Here the shear strain between [1-100] and [11-20] is varied until the calculated minimum direct gap of B4PN3 (R-3m) lies within 0.009 eV of 3.114 eV. All runs use r2SCAN+D3(BJ) in GPAW 26.7.0. No runs can be made between the listed settings, which are 0, +1.5, +3 and +4.5 %.

At 0 %, the starting point, the result is 3.215 eV. With the starting setting at the edge of what is available and its result above the target, the search can only proceed in one direction. It moves to +3 %, where the calculation returns 3.134 eV.

The last step moved the value in the right direction but not far enough, so the next run goes further, to +4.5 %, and gives 3.090 eV. Because the results for the neighbouring settings +3 % and +4.5 % bracket the target of 3.114 eV without either lying within the tolerance, no setting is selected. The nearer one is +3 %, which gives 3.134 eV. A straight line through both results meets the target at approximately +3.7 %.